## Setting the volume per atom of ZrTi7N4 (Amm2) by adjusting the strain along [001] under uniaxial stress

Problem: find the strain along [001] under uniaxial stress for which the volume per atom of ZrTi7N4 (Amm2) is 12.660 Å³, within 0.010 Å³. Method: calculations with PBE, carried out in the unnamed code. The available settings are -3, -2, -1 and 0 %, and no other values can be run.

The first run, at -1 %, gives 12.814 Å³. The value so far is too high. Since stretching a crystal usually gives it more volume, the next setting to try is -2 %, which gives 12.738 Å³.

A linear estimate based on the last two runs gives about -3.0 %. Running at the nearest setting, -3 %, yields 12.665 Å³. At -3 %, the value is 12.665 Å³, which meets the target of 12.660 Å³. The search took three runs.